The aim here is to find the share of In replaced by Al at which InP (zinc blende) has a lattice parameter a of 5.70 Å to within 0.02 Å. We address this with CHGNet 0.3.0 in the chgnet package. Runs are available at 0, 25, 50, 75 and 100 % and at no other settings.

Our first calculation was done at 0 %. It yields 5.96 Å. Because the first run was already at a limit of the range and came out too high, the remaining choices all fall on one side. 25 % was next in line and produced 5.81 Å.

The linear estimate based on the last two runs is about 43 %. Running at 50 %, the nearest setting on offer, gives 5.69 Å. This is close enough to 5.70 Å to satisfy the tolerance, and the search stops at this point.